Using PW91 in SIESTA, I search for the thickness of a film with (001) faces at which the mean nearest-neighbour distance of NiCu2 (I4/mmm) equals 2.4951 Å, within 0.0008 Å. The settings at which I am able to carry out runs are 5.3, 10.6, 15.8 and 21.1 Å.

My first run is at 15.8 Å. The result is 2.5012 Å. Since the result lies above the target and one run says nothing about the direction, I add a run at 5.3 Å, which gives 2.4855 Å.

With the target caught between 5.3 Å and 15.8 Å, the next run is at 10.6 Å, which gives 2.4954 Å. That meets the tolerance, and the search is complete.